Using PET-MAD-S 1.6 in UPET, we searched for the share of Ta replaced by Hf giving a formation energy of -0.5351 eV/atom for Ta4WC5 (Immm), to within 0.0200 eV/atom. The search was limited to the settings for which runs were possible, namely 0, 25, 50, 75 and 100 %.

We started at 50 %, which gave -0.7192 eV/atom.

The value was below the target, and the direction was not yet known, so we tried 75 % next. This gave -0.8129 eV/atom.

From a straight line through the last two points, the target lay at about 1 %. The run at 0 %, the nearest setting, gave -0.5405 eV/atom.

This was within the tolerance, and the search ended after three runs.

The following table records each run in the sequence in which it was performed.

| share replaced (%) | formation energy (eV/atom) |
|---|---|
| 50 | -0.7192 |
| 75 | -0.8129 |
| 0 | -0.5405 |